Finding the strain along [001] under uniaxial stress that gives TiMnZnO4 (Imma) a chosen uniaxial stress

In this example we search for a value of the strain along [001] under uniaxial stress. At that value, the uniaxial stress of TiMnZnO4 (Imma) should be -1.8 GPa, give or take 0.2 GPa. We use PBE in Quantum ESPRESSO for every run. Only the following settings can be chosen for a run: -1.5, -0.75, +0.75 and +1.5 %.

First we try -0.75 %. We obtain -0.9 GPa. The current value is too high. Here the physics helps, since more stretching needs more tensile stress. The next setting is therefore -1.5 %. It gives -1.8 GPa. The result is close enough to the target of -1.8 GPa. We can stop the search now.